We have 13 selenium-doped crystals and want the one whose maximum gap near the Fermi level is 1.43 eV, give or take 0.07 eV. Using r2SCAN+D3(BJ) in the unnamed plane-wave code, we compute the maximum gap near the Fermi level candidate by candidate. Here is the change in volume per atom for each candidate, taken from earlier calculations.

\begin{tabular}{lrrr}
\hline
candidate & crystal structure & defect & change in volume (\%) \\
\hline
ZrHfTiS6 & P3m1 & Se-doped, cell of 36 atoms & 0.51 \\
ZnAg2SiS4 & Pc & Se-doped, cell of 32 atoms & 0.88 \\
GeO2 & P4\_2/mnm & Se-doped, cell of 48 atoms & 1.61 \\
GeN2 & Pa-3 & Se-doped, cell of 24 atoms & 10.73 \\
InSbS & C2/m & Se-doped, cell of 36 atoms & 0.50 \\
SiS2 & CdI2 type & Se-doped, cell of 54 atoms & 0.58 \\
BiI & C2/m & Se-doped, cell of 24 atoms & -2.45 \\
ZrI2Cl2 & P2/c & Se-doped, cell of 30 atoms & 0.24 \\
YN & rock salt & Se-doped, cell of 54 atoms & 2.05 \\
Zn2In2S5 & R3m & Se-doped, cell of 36 atoms & 0.63 \\
Sb2Te3 & R-3m & Se-doped, cell of 35 atoms & -0.08 \\
HfNb3O6 & R-3 & Se-doped, cell of 40 atoms & 2.33 \\
CaSnO3 & R-3 & Se-doped, cell of 40 atoms & 3.41 \\
\hline
\end{tabular}

Among selenium-doped crystals, a larger change in volume per atom mostly goes with a larger maximum gap near the Fermi level, according to earlier results. That helps us pick the next candidate.

First up is Se-doped CaSnO3, with a maximum gap near the Fermi level of 2.95 eV.

Since the result is above the target, we pick Se-doped Sb2Te3, with a smaller change in volume per atom of -0.08 %. Result: 0.37 eV.

By a linear estimate, the target should sit at a change in volume per atom near 1.35 %. So we try Se-doped GeO2, whose change in volume per atom of 1.61 % is closest, and obtain 2.21 eV.

A linear estimate from the last two results points to a change in volume per atom of roughly 0.89 %. The closest remaining candidate is Se-doped ZnAg2SiS4, at 0.88 %, which gives 2.23 eV.

For Se-doped ZnAg2SiS4, the value went the wrong way despite the rule of thumb. Clearly the change in volume per atom does not decide everything, and the search continues. Since the result is above the target, we pick Se-doped ZrI2Cl2, with a smaller change in volume per atom of 0.24 %. Result: 1.44 eV.

So this is the crystal we wanted, and the search ends here.